Selecting from crystals that contain oxygen by density

The question here is which of 10 crystals that contain oxygen has a density of 8.42 g/cm³, within 0.10 g/cm³. The density is calculated one candidate at a time with SevenNet-0 in SevenNet. The following table lists the candidates together with their known mean atomic mass.

| candidate | mean atomic mass (u) |
|---|---|
| Zr2CO (Imma) | 52.61 |
| Zn5CuO6 (P3m1) | 40.54 |
| GdY3Ti4O12 (Pm) | 40.37 |
| InAgSn2O6 (I-42m) | 55.61 |
| Y2AgAuO4 (P-6m2) | 68.33 |
| CaHf2PbO6 (Amm2) | 70.03 |
| VInO4 (P2/c) | 38.29 |
| Na3Li2ReO6 (C2) | 30.42 |
| TiNbV2O8 (Immm) | 30.89 |
| Mg3ZnO4 (P2/m) | 25.29 |

Since earlier results for crystals that contain oxygen show that a higher mean atomic mass mostly goes with a higher density, the mean atomic mass serves as a guide in this search. For Zr2CO, the first crystal calculated, the result is 6.88 g/cm³. That is below the target, so we choose CaHf2PbO6, whose mean atomic mass of 70.03 u is higher. It gives 8.36 g/cm³. It matches the target of 8.42 g/cm³ within the tolerance, and the search stops after two runs.